Sought is a crystal among 13 crystals that contain tellurium whose volume per atom lies within 0.3 Å³ of 26.8 Å³. Calculations use PET-OMat-S+D3(BJ) in UPET, one candidate after another. For all candidates, the mean atomic mass is given below:

| candidate | structure | mean atomic mass (u) |
|---|---|---|
| MgCdTeS | P3m1 | 74 |
| Cd5Te2Se3 | Imm2 | 105 |
| Si2TeS3 | Cm | 47 |
| Bi4Sb4Te3Se3S6 | Pm | 107 |
| HgPbTe2 | P-4m2 | 166 |
| GaTlTeSe | P3m1 | 120 |
| MgZn2TeSe2 | P3m1 | 73 |
| Cd6TeS5 | C2 | 80 |
| Mg4Te2SeS | P-42m | 58 |
| Bi2Sb2Te3Se3 | Cm | 128 |
| Cu2HgSiTe4 | Aem2 | 108 |
| LiScTe2 | R3m | 77 |
| ZnPbTe2 | P6_3mc | 132 |

For crystals that contain tellurium, earlier results suggest that a higher mean atomic mass mostly comes with a larger volume per atom. The candidates are picked with this in mind.

Starting with LiScTe2, the result is 31.9 Å³. The result lies above the target, so Si2TeS3, whose mean atomic mass is lower at 47 u, is tried. It gives 26.8 Å³. Since this result meets the target within the tolerance, this crystal is the answer.